Which of 15 crystals of space group P-3m1 has a formation energy of -2.02 eV/atom, within 0.20 eV/atom? To find out, the formation energy is calculated with rSCAN in VASP 6.6.1, one candidate at a time. The table shows the volume per atom for every candidate, taken from earlier calculations.

\begin{tabular}{lr}
\hline
candidate & volume per atom (Å³) \\
\hline
HfTa & 20.1 \\
Ta2NbGe3 & 18.0 \\
YGa2N3 & 11.1 \\
Zr2HfO6 & 10.8 \\
TaV & 16.2 \\
SrSi2Ge2 & 23.0 \\
ZrTa & 20.5 \\
YIn2N3 & 13.3 \\
TiTa & 17.8 \\
YSc2N3 & 12.5 \\
IrMo & 15.1 \\
Zr2TiO6 & 10.4 \\
PdPtTe4 & 25.5 \\
ZrPdTe4 & 29.1 \\
Zr2NbO6 & 10.7 \\
\hline
\end{tabular}

The search is guided by earlier results for crystals of space group P-3m1, in which a larger volume per atom usually came with a higher formation energy. First up is YIn2N3, which gives -0.64 eV/atom. Since the result is too high, the search turns to Zr2TiO6, whose volume per atom is smaller at 10.4 Å³. Its result is -3.53 eV/atom. A straight line through the last two results puts the target at a volume per atom of about 11.9 Å³. Of the crystals left, YSc2N3 comes nearest, at 12.5 Å³, and gives -2.11 eV/atom. This is the crystal the search was looking for, found after three runs.